To find the strain along [001] under uniaxial stress at which B4SbAsP2 (Pmm2) attains a volume per atom of 13.816 Å³, within 0.005 Å³, we performed a series of MACE-MPA-0 calculations with MACE. Since runs are possible only at -1, 0, +1 and +2 %, the answer is restricted to these values.

The search started from 0 %, which gives a value of 13.785 Å³. It is known that stretching a crystal usually gives it more volume. As the current result was too low, this pointed to +1 % as the next setting, and the run there gave 13.815 Å³. The run at +1 % meets the target with a value of 13.815 Å³, concluding the search after two runs.